The aim is to find, by calculation with rigid-ion Morse in LAMMPS, the pressure for which the lattice parameter c of GeO2 (rutile) equals 2.860 Å within 0.001 Å. Calculations are available at 0, 2, 4 and 8 GPa and at no other settings.

Starting at 0 GPa gives a value of 2.880 Å.

The value so far is too high. Since pressure usually shortens the lattice parameters, the next setting is 4 GPa, which gives 2.870 Å.

Drawing a straight line through the two latest points, one expects the target at roughly 8.0 GPa. At 8 GPa, the nearest setting available, the calculation gives 2.860 Å.

This lies within the tolerance of the target, and the search ends after three runs.